At which biaxial strain in the (001) plane does the in-plane stress of Sc2AlN3 (Immm) come to −7.9 GPa, within 2.0 GPa? Calculations with LDA in SIESTA 5.4.2 answer this. The set of permitted settings is -3, -1.5, +1.5 and +3 %. Runs outside this set are not possible.

The first run, at +1.5 %, gives 7.6 GPa.

More stretching needs more tensile stress. With the value too high, this points to −1.5 % as the next setting. Result: −8.4 GPa.

The result meets the target of −7.9 GPa within tolerance. The search ends after two runs.